# Finding a target bulk modulus within crystals of space group P2 that contain oxygen

Among 15 crystals of space group P2 that contain oxygen, I search for a bulk modulus of 171.47 GPa within 5.00 GPa, using MACE-MPA-0 in MACE for one candidate after another. The volume per atom of each candidate is known from earlier calculations and is listed below.

| candidate | volume per atom (Å³) |
|---|---|
| YTaNbInO8 | 12.89 |
| LuYTaNbO8 | 12.41 |
| HfTa2NiO8 | 11.81 |
| Li2ZnSi2O6 | 12.96 |
| YScTaNbO8 | 12.63 |
| LuTa2AlO8 | 11.55 |
| MgZnW2O8 | 11.56 |
| ZrHfSiGeO8 | 10.42 |
| MgHfTa2O8 | 11.91 |
| MgZrTa2O8 | 12.05 |
| Ba2ZnHgO4 | 19.30 |
| ZrSiGePbO8 | 11.11 |
| LuScTaNbO8 | 12.38 |
| MgTiTa2O8 | 11.38 |
| Zr2TiSi3O12 | 16.28 |

My choice was guided by earlier results for crystals of space group P2 that contain oxygen. In these, a larger volume per atom mostly comes with a lower bulk modulus.

YTaNbInO8 comes first, and its bulk modulus is 137.81 GPa.

The result is too low. I move to a smaller volume per atom and try MgTiTa2O8 (11.38 Å³), which gives 156.38 GPa.

Since the value is below the target, I choose ZrHfSiGeO8, whose volume per atom is smaller at 10.42 Å³. Its result is 217.26 GPa.

A straight line through the last two results puts the target at a volume per atom of about 11.14 Å³. Of the remaining candidates, ZrSiGePbO8 comes nearest (11.11 Å³), and it gives 175.23 GPa.

This crystal meets the target of 171.47 GPa, which ends the search.